Here is the search for a Debye temperature of 247.93 K, within 20.00 K, among 11 crystals of two elements. The Debye temperature was calculated for one candidate at a time, with MACE-MPA-0 in MACE. The table below lists each candidate together with its mean atomic mass, known beforehand.

```
candidate    structure  mean atomic mass (u)
Si3Sb4           Fd-3m                 81.61
Co2Ni           P4/nmm                 58.85
FeNi            P4/mmm                 57.27
Mn3Si         P6_3/mmc                 48.22
BaPb5           P6/mmm                195.55
YB6              Pm-3m                 21.97
Hg4Pd5          I4/mmm                148.27
NbAs2             C2/m                 80.92
MgO           wurtzite                 20.15
TaPd3           I4/mmm                125.05
KBi2       cubic Laves                152.35
```

Within crystals of two elements, earlier results point to a lower Debye temperature for those with a higher mean atomic mass in most cases, so I used that as a guide.

I started with KBi2, which came out at 110.46 K.

Too low, so I moved to a crystal with a lower mean atomic mass, namely TaPd3 (125.05 u), which gave 356.83 K.

A linear estimate based on the last two runs points to a mean atomic mass of about 137.12 u, so I took Hg4Pd5, whose mean atomic mass of 148.27 u is the nearest remaining. It gave 182.45 K.

No luck, I'm sorry to say. The search is done, and whilst the results and the guiding rule suggest a mean atomic mass somewhere from 125.05 u to 148.27 u, there isn't an untried candidate within those bounds. Of everything tested, Hg4Pd5 came nearest, at 182.45 K.